I searched 10 crystals that contain lutetium for a band gap of 2.218 eV within 0.200 eV. The band gap of each candidate was computed individually with PBE in GPAW 26.7.0. All structures had first been relaxed using PBEsol.

Below, each candidate is listed with its mean atomic mass, which is already known.

| candidate | structure | mean atomic mass (u) |
|---|---|---|
| CsLuScAsC | P4mm | 88.0 |
| LuVO4 | I4_1/a | 48.3 |
| CeLuMgGe2 | Cmmm | 96.9 |
| LuPO4 | I4_1/amd | 45.0 |
| CsLu2AsC | P4mm | 114.0 |
| CsLuC2O6 | C2/c | 42.8 |
| LuScGaN3 | I4mm | 55.3 |
| LuBO3 | R-3c | 46.8 |
| K2LuCuI6 | Fm-3m | 107.8 |
| LuGaO3 | P6_3/mmc | 58.5 |

The choice was guided by earlier results for crystals that contain lutetium, in which a higher mean atomic mass mostly came with a smaller band gap.

A first calculation for LuScGaN3 gave 0.253 eV. As the result was below the target, the next candidate needed a lower mean atomic mass. CsLuC2O6, with 42.8 u, gave 4.409 eV. I estimated the required mean atomic mass at about 49.4 u with a straight line through the last two points. LuVO4, at 48.3 u, was the closest match left and gave 2.518 eV. The search produced no crystal with the desired property. The closest value, 2.518 eV, was obtained for LuVO4. According to the computed results and the selection rule, a suitable crystal should have a mean atomic mass between 48.3 u and 55.3 u, but none of the candidates still untried has a mean atomic mass in that range.